# Picking one of the crystals of space group Pmma by its effective electron mass

Question: which of 8 crystals of space group Pmma reaches an effective electron mass of 0.50 mₑ, within 0.01 mₑ? Candidates are taken one by one and calculated with r2SCAN in VASP.

The band gap of each candidate is known from earlier calculations:

| candidate | band gap (eV) |
|---|---|
| LaHfNO2 | 1.70 |
| YHfNO2 | 1.30 |
| LaYAl2O6 | 4.49 |
| LaTiNO2 | 1.14 |
| Ca2SO | 1.44 |
| LaZrNO2 | 1.74 |
| AgHgSI | 1.58 |
| HfSnO4 | 3.53 |

For crystals of space group Pmma, earlier results suggest that band gap and effective electron mass rise together: a larger band gap usually means a larger effective electron mass. This is how the candidates are chosen.

For LaYAl2O6, the first candidate, the result is 0.72 mₑ. Above the target. Next is HfSnO4, with a band gap of 3.53 eV, which is smaller. The calculation gives 0.76 mₑ. Contrary to the rule of thumb, HfSnO4 lands further from the target. The band gap is clearly not all that counts. We continue. Since the value lies above the target, we take Ca2SO, whose band gap is smaller at 1.44 eV. Its result is 0.57 mₑ. Too high, so a smaller band gap is wanted next. LaTiNO2, with 1.14 eV, gives 0.50 mₑ. Since this lies within the tolerance, the search ends with this crystal.